Using VASP with PBEsol, we calculate the density of states near the Fermi level of 12 films that contain vanadium one at a time, until one reaches 0.757 states/eV per atom within 0.030 states/eV per atom. Earlier calculations give the mean nearest-neighbour distance of each candidate, listed below.

```
candidate	crystal structure	film	mean nearest-neighbour distance (Å)
TiVCN(110)	P4/mmm	4.1 Å	1.9938
VP(10-10)	NiAs type	5.4 Å	2.3325
V7W2(111)	–	8 Å, W at the surface	2.4440
V2N(110)	I4_1/amd	7.0 Å	1.9024
V3B2(100)	P4/mbm	11.4 Å	2.0356
V2WC3(10-10)	P-62c	4.3 Å	1.9816
VRuO4(010)	P2_1/c	4.8 Å	1.8006
VSiC2(11-20)	R3m	7.7 Å	1.8536
VNi3(100)	I4/mmm	3.5 Å	2.3368
TaVO4(100)	I-4m2	5.8 Å	1.8937
VBe2(10-10)	P6_3/mmc	3.8 Å	2.1255
VAl3(100)	I4/mmm	3.7 Å	2.6323
```

For films that contain vanadium, earlier results mostly pair a larger mean nearest-neighbour distance with a higher density of states near the Fermi level. Candidates are picked with this in mind. A first run on VP(10-10) yields 0.973 states/eV per atom. The value lies above the target. Next is V3B2(100), whose mean nearest-neighbour distance of 2.0356 Å is smaller, and it gives 0.623 states/eV per atom. The linear estimate from the last two results is a mean nearest-neighbour distance of about 2.1493 Å. VBe2(10-10), with 2.1255 Å, is nearest among those left and gives 0.764 states/eV per atom. This crystal is the one sought, so the search ends after three runs.